Which of 14 crystals that contain magnesium has a band gap of 4.14 eV, within 0.10 eV? The band gap is calculated for one candidate at a time with r2SCAN in the unnamed code. The volume per atom of each candidate is known from earlier calculations and is listed below.

```
candidate         structure  volume per atom (Å³)
NaMgI3     cubic perovskite                  38.8
MgO2                   Pa-3                   9.4
Mg3H4O5               P-3m1                   8.3
RbMgSbO3                R3m                  22.2
MgO                    Ibam                  11.5
MgS             zinc blende                  22.7
MgO                P6_3/mmc                  11.0
Mg3ZnS4               I-42m                  21.9
MgSi                 P4/mmm                  17.4
NaMgBr3    cubic perovskite                  29.3
BaMgAsF              P4/nmm                  23.2
MgZnTe2                 R3m                  31.1
MgF2                 rutile                  10.9
BaMgSbF              P4/nmm                  26.1
```

Earlier results for crystals that contain magnesium show that those with a larger volume per atom mostly have a smaller band gap. This guides the choice of candidate. The first calculation, for NaMgBr3, yields 3.67 eV. The value lies below the target, so BaMgSbF, whose volume per atom of 26.1 Å³ is smaller, is calculated next, giving 1.57 eV. With BaMgSbF, the search moves away from the target despite the rule of thumb, indicating that more than the volume per atom matters. With the result below the target, MgO (Ibam) follows, having a volume per atom of 11.5 Å³, which is smaller. Its result is 3.75 eV. A linear estimate from the last two results places the target near a volume per atom of 8.9 Å³. The closest remaining candidate is MgO2, at 9.4 Å³, which yields 4.65 eV. Linear estimation from the last two results points to a volume per atom near 10.6 Å³. MgF2, whose volume per atom is 10.9 Å³, is the closest left, and it gives 8.06 eV. MgF2 does not follow the expected tendency: its result moves away from the target, so factors other than the volume per atom play a part. With the result above the target, MgO (P6_3/mmc) follows, having a volume per atom of 11.0 Å³, which is larger. Its result is 4.09 eV. The result falls within the tolerance of the target, so this is the crystal being sought.